**Screening crystals of space group I-4m2 for a specified band gap**

The search covers 11 crystals of space group I-4m2, of which one with a band gap of 1.6 eV, to within 0.1 eV, is required. Each candidate is calculated individually with LDA in GPAW. Earlier calculations provide the volume per atom for every candidate, as given in the following table.

| candidate | volume per atom (Å³) |
|---|---|
| YTaO4 | 14.126 |
| CaMoS2Cl | 22.626 |
| AlGa2As2P | 21.566 |
| Sc2SeS2 | 22.742 |
| GaGeSbTe4 | 27.593 |
| GeBiSbSe4 | 25.573 |
| LuYV2O8 | 12.413 |
| Zn2CdSe3 | 23.203 |
| Zn2CdS3 | 20.104 |
| ScNbSi2O8 | 10.117 |
| CeFeRuP2 | 14.579 |

The choice is guided by a trend in earlier results for crystals of space group I-4m2: those with a larger volume per atom mostly show a smaller band gap. For Zn2CdSe3, the first candidate, the calculation yields 0.9 eV. Since the value falls short of the target, the next candidate should have a smaller volume per atom. The choice falls on Zn2CdS3 (20.104 Å³), which gives 1.6 eV. With this value, the crystal meets the target of 1.6 eV and the search is complete after two runs.